### Screening crystals of space group Amm2 for a given net spin moment per atom

The question was which of these 15 crystals of space group Amm2 reaches a net spin moment per atom of 1.07 μB, give or take 0.07 μB. I worked through them one by one with PBEsol in VASP 6.6.1. Here is the density of states near the Fermi level for each candidate, taken from earlier calculations:

\begin{tabular}{lr}
\hline
candidate & DOS within 0.2 eV of the Fermi level (states/eV per atom) \\
\hline
ZrRuPb2O6 & 0.352 \\
Co4NiPd3 & 1.026 \\
MnFe2Ni2Pd3 & 0.946 \\
Fe3Ni2Re3 & 0.904 \\
MnFeCo3Pd3 & 0.985 \\
MoPbSeO3 & 0.219 \\
Cr3Fe3Sn2 & 0.847 \\
MnWB2 & 0.447 \\
Fe3Mo3Sn2 & 0.639 \\
TaMnH & 0.485 \\
V3Mn3Sn2 & 0.884 \\
Co5RhW2 & 0.709 \\
MnFe5Co2Pd2 & 0.967 \\
RuPbSeO3 & 0.648 \\
GdYGe2 & 0.569 \\
\hline
\end{tabular}

For crystals of space group Amm2, previous results suggest that a higher density of states near the Fermi level tends to mean a larger net spin moment per atom, and I picked candidates accordingly.

For MnWB2, my first calculation, I got 0.47 μB.

That was too low. I tried RuPbSeO3 next, with a density of states near the Fermi level of 0.648 states/eV per atom, which is higher, and found 0.18 μB.

RuPbSeO3 moved the result away from the target despite its density of states near the Fermi level, which shows that density of states near the Fermi level isn't the whole story. The search went on from there. As the last result was too low, the search moved to a higher density of states near the Fermi level and took Co4NiPd3 (1.026 states/eV per atom), giving 1.09 μB.

So this one fits, and I did not need to look further.